### Finding the pressure at which AlGa2B3N6 (R3) reaches a target lattice parameter a

Here is how I found the pressure at which AlGa2B3N6 (R3) has a lattice parameter a of 4.894 Å, to within 0.005 Å. All runs were done with rev-vdW-DF2 in VASP 6.6.1. Runs are possible only at 0, 1.5, 3 and 6 GPa, so that is the set of settings to choose from.

The first run, at 3 GPa, gave 4.902 Å.

Since the value was too high and pressure usually shortens the lattice parameters, the sensible next step was 6 GPa. It gave 4.879 Å. The search ended without a match. The target of 4.894 Å lies between the results for the neighbouring settings 3 GPa and 6 GPa, but neither comes within the tolerance. 3 GPa is the closer one, giving 4.902 Å. Interpolating linearly between the two, the target would be reached at about 4.0 GPa.